Which of the crystals of two elements has the longitudinal speed of sound we need

We are looking among 9 crystals of two elements for one with a longitudinal speed of sound of 2.816 km/s, to within 0.100 km/s. Each candidate is calculated separately with CHGNet 0.3.0 in the chgnet package. Before starting, it helps to have the mean nearest-neighbour distance of each candidate at hand. These values come from earlier calculations:

| candidate | structure | mean nearest-neighbour distance (Å) |
|---|---|---|
| HfN | rock salt | 2.266 |
| InP | zinc blende | 2.580 |
| YMg | CsCl type | 3.293 |
| VN | rock salt | 2.063 |
| YBi | rock salt | 3.174 |
| GaAs | rock salt | 2.717 |
| SiO2 | P3_121 | 1.624 |
| GdIn3 | Cu3Au type | 3.305 |
| SnO2 | rutile | 2.090 |

Earlier results for crystals of two elements show that those with a larger mean nearest-neighbour distance mostly have a lower longitudinal speed of sound. We use this to guide the choice among the candidates. Our first calculation is for VN: 6.201 km/s. That is too high, so next we take a crystal with a larger mean nearest-neighbour distance: GdIn3, whose mean nearest-neighbour distance is 3.305 Å. It gives 2.854 km/s. The result lies within the tolerance, so this crystal is the one we wanted.